# Solution: tuning the volume per atom of TlCuTe2 (I-42d) through the biaxial strain in the (001) plane

The task is to find the biaxial strain in the (001) plane that brings the volume per atom of TlCuTe2 (I-42d) to 31.06 Å³ within 0.02 Å³. I use r2SCAN+SOC in the unnamed code for each run. The settings available to me are -1.5, -1, -0.5 and 0 %, and nothing in between.

I start at 0 %, which gives 31.32 Å³. −1 % is the next setting I try, because the value is too high and stretching a crystal usually gives it more volume. It yields 31.07 Å³. With this I have met the target of 31.06 Å³ after two runs.